This entry searches 13 crystals of space group P3m1 for a density of states near the Fermi level of 0.31 states/eV per atom, allowing a deviation of 0.02 states/eV per atom. Each candidate is calculated separately with LDA in GPAW 26.7.0. The crystal structures had previously been relaxed with rVV10, and these calculations were made on the relaxed structures.

As a guide, the table below gives the mean atomic mass, which is known for every candidate:

| candidate | mean atomic mass (u) |
|---|---|
| HfWTe3S | 129.53 |
| TiSi3SnC3 | 35.86 |
| TaReTeSe3 | 121.95 |
| Cd2FeBr5Cl | 79.52 |
| Si4GeC3 | 27.63 |
| WSnSe4 | 103.07 |
| Si3GeSnC3 | 38.95 |
| Si3Sn2Pb2C3 | 77.21 |
| HfSi3Ge2C2 | 54.00 |
| Si2Ge2PbC | 70.11 |
| Si3SnPbC3 | 55.77 |
| ZnSiGe2O5 | 35.41 |
| NbMoTeSe3 | 92.23 |

Among crystals of space group P3m1, a higher mean atomic mass has generally gone together with a higher density of states near the Fermi level in earlier results, and the search makes use of this.

1. Si4GeC3 is calculated first and gives 0.21 states/eV per atom.
2. This is too low, so a crystal with a higher mean atomic mass is taken next: Si3GeSnC3, whose mean atomic mass is 38.95 u. It gives 0.22 states/eV per atom.
3. The value lies below the target. The search therefore turns to HfSi3Ge2C2, whose mean atomic mass of 54.00 u is higher, and obtains 0.33 states/eV per atom.

This crystal is the one sought, and the search concludes after three runs.